## Finding the biaxial strain in the (001) plane that gives Cd3SnTe2Se2 (P4mm) a set mean nearest-neighbour distance

We sought the biaxial strain in the (001) plane at which the mean nearest-neighbour distance of Cd3SnTe2Se2 (P4mm) reached 2.8149 Å to within 0.0020 Å, using LDA calculations in CP2K. The available runs covered 0, +1, +2 and +3 % and no other settings.

At 0 %, the first result was 2.8341 Å.
With the first run at one end of the range and its value too high, the remaining settings all lay on one side. We ran +2 % next and obtained 2.8149 Å.
That result lay close enough to the target of 2.8149 Å, so no further runs were made.